The question was which of 17 films that contain germanium has a work function of 4.449 eV, within 0.050 eV. I calculated the work function one candidate at a time with PBE in GPAW 26.7.0. Here is the mean nearest-neighbour distance for each candidate, taken from earlier calculations:

| candidate | crystal structure | film | mean nearest-neighbour distance (Å) |
|---|---|---|---|
| Ba2Ge(010) | Pnma | 8.2 Å | 3.24 |
| PdPtSiGe(010) | Pmc2_1 | 6.2 Å | 2.41 |
| PtGe2(010) | Pnnm | 6.3 Å | 2.50 |
| MnGe(001) | P2_13 | 4.8 Å | 2.45 |
| WSiGe(100) | I4mm | 4.9 Å | 2.53 |
| LuYAlGe2Sn(100) | – | 10 Å, Lu at the surface | 2.79 |
| AlGeAsSe(110) | P4/mmm | 13.7 Å | 2.64 |
| Ni2SiGe(100) | Pmn2_1 | 10.2 Å | 2.30 |
| Ge3C(11-20) | P6_3mc | 5.5 Å | 2.11 |
| W3Si5Ge(010) | Imm2 | 14.6 Å | 2.59 |
| CoNiGe2(010) | Pmc2_1 | 5.9 Å | 2.31 |
| LaPt2SiGe(100) | P4/nmm | 8.7 Å | 2.60 |
| CaCo2Ge2(101) | I4/mmm | 7.4 Å | 2.37 |
| NiPtGe(100) | I-4m2 | 3.9 Å | 2.38 |
| Mo3Si2Ge4(001) | – | 12 Å, Si at the surface | 2.61 |
| TaW2Si2Ge(110) | – | 9 Å, Ta at the surface | 2.58 |
| Ge3F(0001) | – | 10 Å, H-capped, F at the surface | 2.12 |

For films that contain germanium, previous results suggest that the mean nearest-neighbour distance and the work function mostly move in opposite directions. Candidates with a larger mean nearest-neighbour distance should therefore have a smaller work function, and I chose on that basis.

The first candidate was PtGe2(010), and its work function came out as 4.574 eV.

Too high, so I picked WSiGe(100), whose mean nearest-neighbour distance of 2.53 Å is larger. Its result was 4.780 eV.

The result for WSiGe(100) moved away from the target, against the rule of thumb, so the mean nearest-neighbour distance is clearly not all that counts. Since the result was too high, I moved to a crystal with a larger mean nearest-neighbour distance, AlGeAsSe(110) (2.64 Å), and got 4.156 eV.

A linear estimate from the last two results gives a mean nearest-neighbour distance of about 2.59 Å. The nearest candidate still left was W3Si5Ge(010) (2.59 Å), which gave 4.892 eV.

To bring the value down, I chose Mo3Si2Ge4(001), with a larger mean nearest-neighbour distance of 2.61 Å, and it gave 4.420 eV.

That matches the target of 4.449 eV, so the search among the crystals ended here after five runs.